**Selection of a crystal with a given mean nearest-neighbour distance from crystals of four elements**

Among 12 crystals of four elements, one with a mean nearest-neighbour distance of 1.29 Å ± 0.05 Å is to be found. HSE06+D3(BJ) calculations in the unnamed code are made for one candidate at a time. The table below gives the known mean atomic mass of every candidate.

```
candidate	structure	mean atomic mass (u)
Zn2SiGeSe6	R3	71
H4C4NO	C2/c	8
AgCSN	P2_1/m	41
H4C9N2O	C2/m	10
H5C5N3O	P-1	9
AlGa2InO6	Cm	38
La2SeCl2F2	R-3m	67
AgCNO	P2_1/m	37
TeH4C9N2	C2/m	17
SnH9C3I	P2_1/m	21
As2TeH4C	P2_1/c	37
PH13C16O2	P-1	8
```

For crystals of four elements, earlier results indicate that the mean nearest-neighbour distance is mostly larger when the mean atomic mass is higher. This trend was applied when selecting candidates.

The first candidate is As2TeH4C, for which 1.59 Å is obtained. Too high a value is found, so the search moves to a lower mean atomic mass. For SnH9C3I, with 21 u, 1.28 Å is obtained. The search is complete at this point. The crystal sought is this one, found after two runs.